Adjusting biaxial strain in the (0001) plane to obtain a given maximum atomic spin moment for ReMo3Se4S4 (P3m1)

This section determines the biaxial strain in the (0001) plane at which ReMo3Se4S4 (P3m1) attains a maximum atomic spin moment of 0.312 μB, within 0.010 μB, using PBE+D3(BJ) calculations carried out in GPAW 26.7.0. Calculations are available at -2.25, -1.5, -0.75 and 0 % and at no other settings.

Starting at 0 % gives a value of 0.384 μB.
The first run was placed at one end of the range of settings, and its result came out too high. Only settings on one side are left to try, so the search moves to -1.5 %, which gives 0.312 μB.
With this result inside the tolerance, the search stops here, having taken two runs.